Which of 9 crystals of space group R-3m has a basal-plane product of resistivity and mean free path of 6.606 ×10⁻¹⁶ Ω m², within 0.600 ×10⁻¹⁶ Ω m²? We calculate the basal-plane product of resistivity and mean free path for one candidate at a time, with PBEsol in SIESTA 5.4.2. Earlier work gives us the volume per atom for all candidates. The table collects them.

| candidate | volume per atom (Å³) |
|---|---|
| Ca2N | 22.93 |
| CuPt | 13.34 |
| Li | 19.74 |
| Mg2InN | 17.02 |
| NiCu | 10.74 |
| Sb | 30.47 |
| Ti2N | 12.24 |
| InCd2N | 18.43 |
| NiRu | 12.12 |

Among crystals of space group R-3m, a larger volume per atom mostly goes with a larger basal-plane product of resistivity and mean free path, as earlier results show. This guides our next pick.

The search begins with Sb, at a basal-plane product of resistivity and mean free path of 76.679 ×10⁻¹⁶ Ω m². Too high. NiCu has a smaller volume per atom, 10.74 Å³. Its result is 5.751 ×10⁻¹⁶ Ω m². A straight line through the last two results puts the target at a volume per atom of about 10.98 Å³. NiRu comes nearest among those left, with 12.12 Å³. It gives 4.504 ×10⁻¹⁶ Ω m². NiRu breaks the rule of thumb. Its result moves away from the target. The volume per atom alone does not decide. We continue. We need a higher value, so we move to a larger volume per atom. CuPt has 13.34 Å³ and gives 6.503 ×10⁻¹⁶ Ω m². So this crystal is the one we want. The search ends.